Which of these 14 crystals of four elements has a minimum direct gap of 0.39 eV, within 0.06 eV? I calculate the minimum direct gap one candidate at a time, with MS2 in GPAW 26.7.0. The structures were relaxed beforehand with rev-vdW-DF2.

The mean atomic mass of each candidate is already known:

| candidate | mean atomic mass (u) |
|---|---|
| WMo3Te7Se (P3m1) | 120.32 |
| GeBi2Sb2Te7 (P-3m1) | 135.61 |
| Sn4TeSeS2 (Pm) | 93.19 |
| CdGeSb2Te5 (P3m1) | 118.51 |
| ScGe2SbSe5 (P3m1) | 78.54 |
| WMoTe3Se (P3m1) | 123.59 |
| ZnSnSeS (R3m) | 73.78 |
| SiAs2TeO8 (Pm) | 36.13 |
| GeSnSb4Te8 (P2/m) | 121.37 |
| MoSiAs2O8 (Pm) | 33.49 |
| ZrPtSnSe6 (R3) | 97.65 |
| WMo3Te4S4 (Pm) | 92.53 |
| Sn4AsClF4 (Cm) | 66.12 |
| ScGe2SbS5 (P3m1) | 52.48 |

For crystals of four elements, I know from earlier results that the minimum direct gap is mostly smaller when the mean atomic mass is higher. I pick candidates accordingly.

First candidate: ScGe2SbS5. Result: 0.90 eV.

The result is above the target, so the next pick has a higher mean atomic mass. That is ScGe2SbSe5, with 78.54 u, and it gives 0.70 eV.

A straight line through the last two results puts the target at a mean atomic mass of about 118.93 u. Of those left, CdGeSb2Te5 comes nearest, at 118.51 u. It gives 0.38 eV.

This is the crystal I was looking for.